**Tuning CaCu5 (P6/mmm) to a chosen density by varying the share of Cu replaced by Zn**

This search asks which share of Cu replaced by Zn gives CaCu5 (P6/mmm) a density of 7.18 g/cm³, within 0.03 g/cm³. The calculations are done with LDA in SIESTA. Runs can be done at 0, 20, 60 and 80 %, but not at any setting in between or beyond.

A first calculation at 60 % yields 6.70 g/cm³. The value is below the target, but one run alone cannot tell us which way to move. A second run at 80 % gives 6.56 g/cm³. That moved away from the target, so we turn around and try 20 %, which gives 6.99 g/cm³. The direction was right, but the step fell short. Continuing to 0 % gives 7.17 g/cm³. That is close enough to the target of 7.18 g/cm³, so the search ends after four runs.